**Adjustment of the biaxial strain in the (001) plane for a chosen density of ScPO4 (I4_1/amd)**

Calculations with MACE 0.3.16 at the MACE-MPA-0 level were used to find the biaxial strain in the (001) plane for which the density of ScPO4 (I4_1/amd) lies within 0.010 g/cm³ of 3.516 g/cm³. Only a fixed set of settings could be run, namely -1, 0, +1 and +2 %.

The first run, at 0 %, gave 3.545 g/cm³.
It is known that stretching a crystal usually lowers its density. Because the current value was too high, this pointed to +1 % as the next setting, and the run there gave 3.496 g/cm³.
This search found no suitable setting. For the neighbouring settings 0 % and +1 %, the results lie on either side of 3.516 g/cm³, each outside the tolerance. I take +1 %, at 3.496 g/cm³, as the closest, and linear interpolation suggests about +0.6 %.